# Selection of a crystal by band gap from crystals that contain sulfur

Calculations with GLLB-SC in GPAW are made for one candidate at a time, to find which of 11 crystals that contain sulfur has a band gap of 1.46 eV within 0.10 eV. Structures relaxed previously with r2SCAN were used for these calculations.

Each candidate is listed below with its mean atomic mass, known in advance.

```
candidate    structure  mean atomic mass (u)
ZnGa2S4          I-42m                    48
Cd6Te3Se2S        P3m1                   104
Zn4TeSeS2         P3m1                    67
Zn3CdHg2S6          P1                    75
MgCd2S3         Cmc2_1                    58
Mg2CdSe2S       Cmc2_1                    59
Cd5HgSeS5           Cm                    83
Mg2ZnHgTe3S       Pmm2                    91
Ga2HgS4          I-42m                    67
MgCdSnS3          P3m1                    59
GaTlS2          I4/mcm                    85
```

It is known from earlier results for crystals that contain sulfur that the band gap is mostly smaller when the mean atomic mass is higher. The search is directed accordingly. A band gap of 0.67 eV is obtained for the first candidate, Cd6Te3Se2S. This is too low, so a crystal with a lower mean atomic mass is taken next: Mg2ZnHgTe3S, with 91 u. It gives 1.38 eV. This crystal matches the target of 1.46 eV, and the search is stopped.